**Matching a target transverse speed of sound within a set of crystals that contain copper**

This search asks which of 15 crystals that contain copper reaches a transverse speed of sound of 2.08 km/s, within 0.06 km/s. The transverse speed of sound is computed for a single candidate at each step, with SevenNet-l3i5 in SevenNet 0.13.0. Here are the candidates together with their known mean atomic mass.

| candidate | structure | mean atomic mass (u) |
|---|---|---|
| Co3Ni4Cu | P2/m | 59.4 |
| Cu5AuSn6 | P-3m1 | 102.2 |
| Cu2Pt2Te3S | I4/mmm | 116.5 |
| CuAgHgI4 | P222 | 125.7 |
| CuPtIrRu | P4mm | 138.0 |
| Zn2CuO3 | I4/mmm | 40.4 |
| GaCuHg2S4 | Aem2 | 82.8 |
| Ce2CuO4 | I4/mmm | 58.3 |
| YGa3Cu4O8 | C2/m | 42.5 |
| AlInCu2O4 | P-3m1 | 41.6 |
| Al6CuW | P4/mmm | 51.2 |
| ZrAlCu2 | Heusler | 61.3 |
| Cu2HgSnTe4 | Aem2 | 119.6 |
| Ti2AlCu | Pmmm | 46.6 |
| Cu2AgPt | R3m | 107.5 |

Among crystals that contain copper, a higher mean atomic mass has mostly gone with a lower transverse speed of sound in earlier results, which helps us decide what to try.

We start with GaCuHg2S4, whose transverse speed of sound comes out as 1.79 km/s. Since the result is below the target, we pick a crystal with a lower mean atomic mass, namely ZrAlCu2 (61.3 u). It gives 2.05 km/s. That matches the target of 2.08 km/s, so this is the crystal we were looking for, found after two runs.